This section follows a search for the biaxial strain in the (001) plane that gives SrCaCd4Bi4 (P2/m) a strain normal to the plane of 2.12 %, within 0.20 %, the strain normal to the plane being calculated with PET-MAD-S 1.6 in UPET. It should be kept in mind that the available settings are restricted to -3, -1.5, +1.5 and +3 %, and no calculation can be performed between or beyond them.

At +3 %, the starting point, the result is -2.14 %.

It is known that a crystal that is stretched in a plane usually gets thinner across it. With the current value too low, this fixes the side on which the search must continue, and the run with +1.5 % returned -1.06 %.

Taking the last two results as lying on a straight line gives an estimate of about -2.9 % for the target. The closest setting available is -3 %, where the calculation gives 2.24 %.

This lies within the tolerance, and the search ends here.